### Search over share of Sb replaced by P for a chosen lattice parameter a of Ga3Sb2As (Cmc2_1)

Target: a lattice parameter a of 4.2213 Å for Ga3Sb2As (Cmc2_1), within 0.0200 Å. Calculations with PBEsol in the unnamed code search over share of Sb replaced by P. Runs can be made at 0, 25, 50, 75 and 100 % and at no other settings.

The search starts at 75 % and gets 3.9641 Å. This is below the target. To find the direction, a second run follows at 100 %, giving 3.8861 Å. That step went the wrong way. Crossing to the other side, at 25 %, gives 4.1286 Å. Right direction, too short a step. The next run, at 0 %, gives 4.2088 Å. That meets the target of 4.2213 Å within tolerance. The search stops here, after four runs.